Setting the mean nearest-neighbour distance of GaIn3As4 (P-43m) by biaxial strain in the (001) plane

The goal is the biaxial strain in the (001) plane at which GaIn3As4 (P-43m) has a mean nearest-neighbour distance of 2.5279 Å, to within 0.0020 Å. Each run uses PBEsol in Quantum ESPRESSO 7.5. Calculations can be done for -1.5, 0, +1.5 and +3 % and for no other setting.

The first run, at 0 %, gives 2.5388 Å.

The result is too high, and stretching a crystal usually moves its atoms apart. So −1.5 % is the next setting. It yields 2.5277 Å.

This meets the target, 2.5279 Å, within the tolerance. The search took two runs.